Picking a crystal with a set Debye temperature from crystals of space group P4/mmm

Calculations with EAM, run in LAMMPS, are made one candidate at a time to find which of 13 crystals of space group P4/mmm reaches a Debye temperature of 396.3 K, within 5.0 K.

The known values of the mean atomic mass for all candidates are as follows.

```json
[
  {"candidate": "TiTaW2", "mean atomic mass (u)": 149.1},
  {"candidate": "CoNiPt4", "mean atomic mass (u)": 149.7},
  {"candidate": "Ta3Mo", "mean atomic mass (u)": 159.7},
  {"candidate": "FeCo2Ni", "mean atomic mass (u)": 58.1},
  {"candidate": "TaW2Mo", "mean atomic mass (u)": 161.1},
  {"candidate": "FeCo2Pt", "mean atomic mass (u)": 92.2},
  {"candidate": "Fe3Co4Ni5", "mean atomic mass (u)": 58.1},
  {"candidate": "FePd", "mean atomic mass (u)": 81.1},
  {"candidate": "Fe3Co2Ni", "mean atomic mass (u)": 57.3},
  {"candidate": "NiCu6Pt", "mean atomic mass (u)": 79.4},
  {"candidate": "FeCo2Pd", "mean atomic mass (u)": 70.0},
  {"candidate": "Co2NiCu", "mean atomic mass (u)": 60.0},
  {"candidate": "FeCoNi2", "mean atomic mass (u)": 58.0}
]
```

Earlier results indicate that, for crystals of space group P4/mmm, the Debye temperature is mostly lower where the mean atomic mass is higher. The choice of candidates follows this pattern.

We start with FePd, which gives 331.2 K. Since the value is too low, we turn to Fe3Co2Ni, with a lower mean atomic mass of 57.3 u. The result is 394.9 K. This is the crystal that was sought, and no further candidates need to be checked.